# Search among crystals that contain scandium for a crystal with a given volume per atom

Among 15 crystals that contain scandium, a crystal with a volume per atom of 19.1 Å³, within 0.9 Å³, was sought. Candidates were calculated one after another using rev-vdW-DF2 in CP2K.

The candidates and their known mean atomic mass were as follows.

```
candidate             mean atomic mass (u)
ScSbTeSe2 (R3m)                       90.5
Sc2O3 (R-3c)                          27.6
ScGe2SbTe5 (R3m)                     105.6
ScInN2 (R3m)                          46.9
CsRbScTlCl6 (F-43m)                   68.0
Sc2ZnPd (Heusler)                     65.4
ScAl4InN6 (Cm)                        29.3
Sc2ZnSe4 (spinel)                     67.3
CsRbNaScF6 (F-43m)                    40.0
Sc2Ge2Se5 (P-3m1)                     70.0
Sc6Al3GaIn2N12 (P-1)                  34.1
Cs2ScTlCl6 (P4/mmm)                   72.8
Sc2Ge2Te5 (R3m)                       97.0
ScZn (CsCl type)                      55.2
Sc3InO6 (Pm)                          34.6
```

Among crystals that contain scandium, a higher mean atomic mass had mostly gone with a larger volume per atom in earlier results, and the choice was guided by this.

The first candidate was Sc2Ge2Se5, with a volume per atom of 23.8 Å³. The result was above the target, so the next candidate had a lower mean atomic mass. This was ScInN2 (46.9 u), which gave 15.3 Å³. A straight line through the last two results gave about 57.2 u for the mean atomic mass at the target. The candidate left closest to this was ScZn, at 55.2 u, and it gave 18.5 Å³. This crystal was accepted as the one sought, which ended the search.